One candidate at a time, the mean nearest-neighbour distance of 9 crystals that contain phosphorus is calculated with MACE-MPA-0 in MACE 0.3.16 until one comes to 2.6808 Å within 0.0300 Å. Each candidate's mean atomic mass is known in advance:

```
candidate,structure,mean atomic mass (u)
In3BP2N2,P-4m2,55.7
Y4P2Te3,P-6m2,88.9
Ga4Sb3P,P-43m,84.4
Ga2In2SbP3,Cm,73.0
TaNbMo2P4,Amm2,73.7
TaNb2P3,Cmmm,76.6
Ga2SbP,Pm,73.0
SrCu2P2O6,I4/mcm,33.9
Al2Ga2PN3,P3m1,33.3
```

Earlier results suggest that, within crystals that contain phosphorus, the mean nearest-neighbour distance is mostly larger where the mean atomic mass is higher. This informs the next choice.

First comes In3BP2N2. Its mean nearest-neighbour distance is 2.1410 Å. Too low, so the search moves to a higher mean atomic mass and takes Y4P2Te3, with 88.9 u. The result is 2.9832 Å. Drawing a straight line through the last two points gives a mean atomic mass of roughly 77.0 u. Nearest among the rest is TaNb2P3 (76.6 u), yielding 2.4408 Å. A straight line through the last two results puts the target at a mean atomic mass of about 82.0 u. Of those left, Ga4Sb3P comes nearest (84.4 u) and gives 2.5135 Å. Search closed without a match. On the results so far and the rule guiding the search, the wanted crystal should have a mean atomic mass between 84.4 u and 88.9 u, but none of the untried candidates falls within that range. The nearest result was that of Ga4Sb3P, at 2.5135 Å.